# Tuning the lattice parameter b of NiPtSi2 (Pmn2_1) by pressure

At which pressure does NiPtSi2 (Pmn2_1) have a lattice parameter b of 5.310 Å, to within 0.004 Å? We address this with PET-OMat-S calculations in UPET. Runs were possible only at the settings 0, 3, 6, 9 and 12 GPa.

The first run, at 0 GPa, gives 5.393 Å.

The value obtained so far is too high. Since pressure usually shortens the lattice parameters, the search moves to 6 GPa. This run gives 5.347 Å.

Fitting a straight line to the last two runs points to about 10.8 GPa. We take 12 GPa as the nearest option. The result is 5.309 Å.

The target is reached at 12 GPa, with 5.309 Å. In total, three runs were made.